At which thickness of a film with (10-10) faces does the mean nearest-neighbour distance of NbC (NiAs type) reach 2.2044 Å, within 0.0040 Å? Calculations with PET-MAD-S 1.6 in UPET 0.3.1 answer this. Only 5.4, 10.8, 16.2 and 21.6 Å are possible as settings for the runs.

The first run, at 21.6 Å, gives 2.2309 Å. The first run used a setting at one end of the range, and its result was too high. Only settings on one side of it remain. The next run uses 16.2 Å and gives 2.2222 Å. That step went the right way, though not far enough. A run at 10.8 Å, further in the same direction, gives 2.2048 Å. That lies within the tolerance around the target of 2.2044 Å. The search stops here.